Matching the band gap of AlGa2Sb3 (Imm2) to a goal through the strain along [100] under uniaxial stress

The question here is at which strain along [100] under uniaxial stress the band gap of AlGa2Sb3 (Imm2) reaches 0.46 eV, within 0.01 eV. We answer it with r2SCAN+D3(BJ) calculations in VASP. All calculations start from crystal structures relaxed with PBE. The available settings are limited to 0, +1, +2 and +3 %.

Starting at +3 %, the result is 0.39 eV. The value from the first run, made at one end of the range of settings, is too low. The remaining candidates all lie on one side of it. Taking +2 % next, we get 0.46 eV. The result is close enough to the target, so we are done after two runs.